Finding the biaxial strain in the (001) plane that gives CdO (rock salt) the wanted density

For CdO (rock salt), which biaxial strain in the (001) plane gives a density of 8.35 g/cm³ within 0.01 g/cm³? Calculations with LDA in SIESTA 5.4.2 answer this. The run grid is fixed at -0.8, 0, +0.8 and +1.6 %. Points between these settings cannot be run.

The first run is at -0.8 %. It gives 8.57 g/cm³.

It is known that stretching a crystal usually lowers its density. The value is too high, so 0 % is the next setting. It gives 8.50 g/cm³.

The last two points, joined by a straight line, hit the target near +1.71 %. Next run: +1.6 %. Result: 8.35 g/cm³.

The result is close enough to 8.35 g/cm³. The search ends here, after three runs.